Ta2O5 (Cmmm) and its mean nearest-neighbour distance: a scan of biaxial strain in the (100) plane

To find the biaxial strain in the (100) plane giving Ta2O5 (Cmmm) a mean nearest-neighbour distance of 1.969 Å (tolerance 0.001 Å), a series of SevenNet-0 calculations was carried out in SevenNet. Runs can be carried out at 0, +1.2, +2.4 and +3.6 %, and nowhere in between.

The initial calculation, at +1.2 %, returns 1.957 Å. At this stage the result is too low. It is known that stretching a crystal usually moves its atoms apart, so the search moved to +3.6 %, which gave 1.971 Å. Since the target falls between the values at +1.2 % and +3.6 %, +2.4 % is tried next. It gives 1.965 Å. The search ends without a match. Settings +2.4 % and +3.6 % are neighbours whose results bracket 1.969 Å, yet both fall outside the tolerance. Of the two, +3.6 % comes closest at 1.971 Å. Linear interpolation puts the target at roughly +3.2 %.